Take WMoTe2Se2 (P-6m2). Which biaxial strain in the (0001) plane gives it a minimum direct gap of 0.64 eV, to within 0.02 eV? We'll find out by running PBE+D3(BJ) in GPAW 26.7.0. The choices are -1.2, 0, +1.2 and +2.4 %. Those are the only settings we can run.

Start with 0 %. It comes out at 0.90 eV. That's too high. One run doesn't tell us which way to go. So we try -1.2 % next. It gives 0.99 eV. Draw a straight line through the last two runs. It hits the target at about +3.5 %. The nearest setting we can use is +2.4 %. There we get 0.63 eV. That is close enough to 0.64 eV. The search is done after three runs.

To sum up, here are all the runs in the order we made them.

```
strain (%)  minimum direct gap (eV)
0                              0.90
-1.2                           0.99
2.4                            0.63
```